**Finding a crystal with the right Debye temperature among crystals that contain tellurium**

Using PET-OMAD-S in UPET 0.3.1, we calculate the Debye temperature of one candidate at a time, looking among 14 crystals that contain tellurium for one that gives 284.5 K within 6.0 K. From earlier calculations, we already know the volume per atom of each candidate. They are listed here.

| candidate | volume per atom (Å³) |
|---|---|
| Mg7Te6Se (R-3m) | 24.904 |
| RbInTe2 (I4/mcm) | 35.218 |
| Ca2YInTe5 (P2_1) | 31.030 |
| MgSnTeSe (R3m) | 25.993 |
| HgTe (wurtzite) | 34.608 |
| Zn4TeSeS2 (I-42m) | 22.014 |
| Sr2TeSe (P4/mmm) | 33.080 |
| ZnCdHgTe3 (Imm2) | 32.188 |
| GeSn2Te4 (C2/m) | 29.744 |
| Zn2Cd2TeS3 (P3m1) | 23.910 |
| InTe (Immm) | 28.965 |
| GeSn2Te2Se (P-3m1) | 27.599 |
| LiAl3Ag2Te6 (P31m) | 26.171 |
| Pb2TeS (P4/mmm) | 29.970 |

For crystals that contain tellurium, earlier results suggest that a larger volume per atom usually goes with a lower Debye temperature. This helps us decide which candidate to try. First up is Sr2TeSe, for which we obtain 224.8 K. Since the value falls short, we look for a smaller volume per atom. InTe has 28.965 Å³, and its result is 189.9 K. The result for InTe moved away from the target, against the rule of thumb. So the volume per atom is not all that counts, and we go on with the search. We are below the target, so we go to Zn4TeSeS2, whose volume per atom of 22.014 Å³ is smaller. This gives 285.9 K. This is within the tolerance of the target, so this crystal is the one we were looking for.